Control of volume per atom in Zn5Se2S3 (R3m) by strain along [1-100] under uniaxial stress

The aim is to find the strain along [1-100] under uniaxial stress that brings the volume per atom of Zn5Se2S3 (R3m) to 20.914 Å³ with a tolerance of 0.020 Å³. Calculations are carried out at the PET-MAD-S 1.6 level in UPET. The search is restricted to the discrete settings -2, -1, 0, +1 and +2 %.

Starting at 0 %, we obtain 20.830 Å³. The result to date is too low. It is established that stretching a crystal usually gives it more volume, so the search continues with +2 %, for which a value of 21.010 Å³ is obtained.

The last two runs, joined by a straight line, indicate a setting of about +0.9 %. The nearest available choice is +1 %, returning 20.919 Å³. As this matches 20.914 Å³ within the tolerance, the procedure is complete after three runs.